# Searching crystals of space group I-42d for a given effective hole mass

This section looks for one among 12 crystals of space group I-42d with an effective hole mass of 0.49 mₑ, within 0.02 mₑ. Candidates are calculated one at a time with r2SCAN in VASP.

The following table collects known values. It lists the minimum direct gap of each candidate, as found in earlier calculations.

| candidate | minimum direct gap (eV) |
|---|---|
| GaAgSe2 | 0.8 |
| Ga2GeS | 1.1 |
| Be2TeSe | 2.6 |
| MgSiAs2 | 1.5 |
| TiZnN2 | 2.8 |
| Lu2SnTe | 0.6 |
| ZnBeS2 | 3.6 |
| GaCuTe2 | 0.7 |
| AgGaS2 | 1.5 |
| Al2TeC | 1.1 |
| InAgSe2 | 0.4 |
| AlCuTe2 | 1.7 |

Earlier work on crystals of space group I-42d gives a rule. A larger minimum direct gap mostly means a larger effective hole mass. The search follows this rule.

The search starts with MgSiAs2. It gives 0.26 mₑ. The result is too low. The next candidate is Be2TeSe, with a larger minimum direct gap of 2.6 eV. It gives 0.42 mₑ. A linear estimate from the last two results places the target near a minimum direct gap of 3.1 eV. The closest remaining candidate is TiZnN2 (2.8 eV). It gives 0.97 mₑ. The search ended without a match. From the results so far and the search rule, the wanted crystal should have a minimum direct gap between 2.6 eV and 2.8 eV. None of the untried candidates lies in that range. The closest result was that of Be2TeSe, with 0.42 mₑ.